Calculations with PBEsol in GPAW, done one candidate at a time, are used to find which of 12 crystals that contain lead has a band gap of 2.189 eV within 0.100 eV.

From earlier calculations, the formation energy of every candidate is already known:

| candidate | structure | formation energy (eV/atom) |
|---|---|---|
| HfZn2PbO6 | R3 | −1.87 |
| CaMoPb2O6 | Fm-3m | −1.84 |
| CsRbSn2Pb2O7 | P3 | −1.46 |
| GeSn2Pb | Pmm2 | 0.14 |
| ZnPb4Te3S2 | C2/m | −0.33 |
| ZrSnPb2Se6 | Cm | −0.55 |
| Al2Ni7Pb2 | P-6m2 | −0.08 |
| CdPb2Te2S | P-3m1 | −0.38 |
| Pb3TeSe2 | Immm | −0.46 |
| ZrTiPb2O6 | Pmm2 | −2.44 |
| BaPbC2S2N2Cl2 | Pm | −0.69 |
| Si9Ge2PbC12 | P3m1 | 0.05 |

In earlier results for crystals that contain lead, crystals whose formation energy is higher mostly had a smaller band gap. The search follows this rule within the family.

The search opens with Si9Ge2PbC12, whose band gap comes out as 1.540 eV. With the result too low, Pb3TeSe2 is chosen for its lower formation energy of −0.46 eV/atom. It returns 0.159 eV. With Pb3TeSe2, the result moves the wrong way, which shows that formation energy alone does not decide the outcome. Since the result falls short of the target, HfZn2PbO6 follows, its formation energy being lower at −1.87 eV/atom. The result is 1.546 eV. Since the result falls short of the target, ZrTiPb2O6 follows, its formation energy being lower at −2.44 eV/atom. The result is 2.219 eV. This is the crystal the search was looking for, found after four runs.